# The band gap of crystals of three elements: looking for a match

One at a time, 10 crystals of three elements are examined with HSE06@PBE in GPAW to find a crystal whose band gap comes to 2.13 eV, within 0.20 eV. Before these calculations, the structures were relaxed with a different method, r2SCAN. Each candidate's mean atomic mass is known from the outset and appears in the table below.

| candidate | structure | mean atomic mass (u) |
|---|---|---|
| Al2SiO5 | Pnma | 20 |
| AlGa5P6 | C222 | 47 |
| NaPO3 | R-3c | 20 |
| GeS2O6 | P2_1/c | 26 |
| Ga2InP3 | Cmc2_1 | 58 |
| TaSeN | C2/m | 91 |
| Al2AsP | R3m | 40 |
| Zr2Si3O10 | Imm2 | 28 |
| HfGeO4 | P-6m2 | 53 |
| Mg6Se5S | Cm | 48 |

For crystals of three elements, earlier work suggests a general tendency: where the mean atomic mass is higher, the band gap is mostly smaller. The search makes use of this.

1. Beginning with TaSeN, the band gap is found to be 1.21 eV.
2. Too low, then. Moving to a lower mean atomic mass leads to Ga2InP3 (58 u), for which the calculation returns 1.88 eV.
3. Linear estimation gives a mean atomic mass of about 46 u for the target. Among the candidates left, AlGa5P6 lies nearest at 47 u, and its result is 2.27 eV.

That matches the target of 2.13 eV, so this crystal is the one being looked for.